### A search of point defects in crystals that contain yttrium for a given defect formation energy

Calculations with PBEsol in Quantum ESPRESSO 7.5 are used to search 12 point defects in crystals that contain yttrium for one with a defect formation energy of 3.633 eV, within 0.400 eV. Only one candidate is calculated at a time.

The outward shift of the neighbours of each candidate is known from earlier calculations and is listed in the table below.

```
candidate  crystal structure                                              defect  mean outward shift of neighbours (Å)
YTaO4                   P2/c                        Ta vacancy, cell of 23 atoms                                 0.249
Y2Sc2InN5               C2/m                  Sc-on-Y antisite, cell of 30 atoms                                −0.071
Y3Sc2GaN6               P3m1    Sc-on-Y antisite (site 3 of 3), cell of 36 atoms                                −0.070
YScGaN3                 P3m1                  Y-on-Ga antisite, cell of 24 atoms                                 0.086
Y2InN3                I4/mmm  N vacancy (next to 4 In and 2 Y), cell of 29 atoms                                 0.021
YScN2                     Cm    Y-on-Sc antisite (site 1 of 3), cell of 36 atoms                                 0.060
LaY3N4                  Cmmm  N vacancy (next to 1 La and 5 Y), cell of 31 atoms                                 0.110
YSc2GaN4                Pmmm                        Sc vacancy, cell of 31 atoms                                 0.143
YSc4Al2N7                 Cm          Sc vacancy (site 4 of 4), cell of 41 atoms                                 0.156
YScGaInN4               P2/m                 In-on-Sc antisite, cell of 32 atoms                                 0.049
YRh2             cubic Laves                         Y vacancy, cell of 23 atoms                                −0.059
YNbMo4                 F-43m                        Mo vacancy, cell of 23 atoms                                −0.063
```

Among point defects in crystals that contain yttrium, a larger outward shift of the neighbours has mostly been found to go with a higher defect formation energy. The choice of candidates is guided accordingly. A first calculation is made for the Y-on-Ga antisite in YScGaN3, giving −2.350 eV. A value below the target calls for a crystal with a larger outward shift of the neighbours. The choice falls on the Ta vacancy in YTaO4 (0.249 Å), which yields 17.640 eV. The linear estimate from the last two results is an outward shift of the neighbours of about 0.135 Å. Since the Sc vacancy in YSc2GaN4, at 0.143 Å, is the closest candidate remaining, it is calculated next, giving 9.103 eV. Since the result exceeds the target, the next candidate should have a smaller outward shift of the neighbours. The N vacancy in LaY3N4 is chosen (0.110 Å), and 3.025 eV is obtained. On the basis of the results obtained and the rule used to guide the search, the required crystal is expected to have an outward shift of the neighbours between 0.110 Å and 0.143 Å. None of the candidates not yet calculated falls within this interval. The closest value found is that of the N vacancy in LaY3N4, 3.025 eV, and the search is therefore ended after four runs.